**Finding the strain along [100] under uniaxial stress at which Ba2ScTaO6 (Pmm2) reaches a target minimum direct gap**

This search varies the strain along [100] under uniaxial stress for Ba2ScTaO6 (Pmm2) until its minimum direct gap comes within 0.020 eV of 1.346 eV. Each run uses PBEsol in VASP. Runs are possible only at -3, -1.5, 0 and +1.5 %.

Starting at 0 %, the calculation returns 1.245 eV. The value lies below the target, and a single point gives no direction. We therefore try -1.5 % and get 1.349 eV. With 1.349 eV at -1.5 %, the search ends after two runs. To reach 1.346 eV exactly, interpolation suggests a setting of about -1.46 %.